Search over biaxial strain in the (001) plane for a chosen volume per atom in Al3In2As5 (C2)

Aim: find the biaxial strain in the (001) plane at which Al3In2As5 (C2) has a volume per atom of 24.47 Å³, within 0.02 Å³. Calculations with PET-MAD-S 1.6 in UPET. Available settings for the runs: -1.5, -1, -0.5 and 0 %. No other values can be run.

The first calculation, at 0 %, yields 24.93 Å³. With the value too high, -0.5 % is taken next, since stretching a crystal usually gives it more volume. Obtained: 24.77 Å³. From a linear estimate through the last two points, the target lies at about -1.44 %. The nearest setting available is -1.5 %, which gives 24.48 Å³. That meets the target 24.47 Å³ within tolerance. Search stopped after three runs.